Among 12 crystals of space group C2/m, one is sought with a density of 5.543 g/cm³, within 0.400 g/cm³. Since each density must be calculated with MACE-MPA-0 in MACE 0.3.16, the candidates are taken one by one. The following table gives the known mean atomic mass of every candidate.

```
candidate,mean atomic mass (u)
Ta4VCr2N7,69.8
MgHf4Al6Au,91.4
Al6Co,31.5
Li3Ni2SbO6,29.7
LiAg3Cl4,59.0
Ta2Co3RhRu2,105.5
HfMo3N4,65.3
Al5Ir,54.5
Sc3Al2GaN6,28.5
KSb2,94.2
Ta6WB7,96.1
TiAl6W,49.2
```

The choice is guided by earlier results for crystals of space group C2/m, which show that those with a higher mean atomic mass mostly have a higher density.

The search opens with Li3Ni2SbO6. Its density is 5.060 g/cm³. This is too low, so a crystal with a higher mean atomic mass is chosen next: Al6Co, with a mean atomic mass of 31.5 u. It gives 3.528 g/cm³. The result for Al6Co moved away from the target, against the rule of thumb, so the mean atomic mass is not all that counts. The search continues. Since the value lies below the target, TiAl6W follows, with its higher mean atomic mass of 49.2 u. It yields 5.486 g/cm³. This agrees with the target of 5.543 g/cm³ within the tolerance, which identifies the crystal sought after three runs.